The aim is to find the share of Si replaced by Ge at which the density of states near the Fermi level of Si (Ia-3) reaches 0.21 states/eV per atom, within 0.01 states/eV per atom. Calculations with PBE in CP2K are used to answer this. At settings other than 37.5, 50, 87.5 and 100 %, no runs could be done.

Starting at 100 % gives a value of 0.23 states/eV per atom.

With the first run at the limit of the range and its value too high, only the settings on the far side were left to try. 87.5 % came next and gave 0.21 states/eV per atom. The difference from the target is within the tolerance, and the search was complete after two runs.